For Pd4SiGe3 (P2_1/m), we seek the pressure giving a lattice parameter a of 5.622 Å, with a tolerance of 0.005 Å, from PBEsol calculations carried out in the unnamed code. Calculations are available only at 0, 3, 6, 9 and 12 GPa.

At 6 GPa, the first calculation yields 5.664 Å. It is known that pressure usually shortens the lattice parameters. As the result was too high, the search moved to 12 GPa and obtained 5.624 Å. This value falls within the tolerance, and no further runs are needed.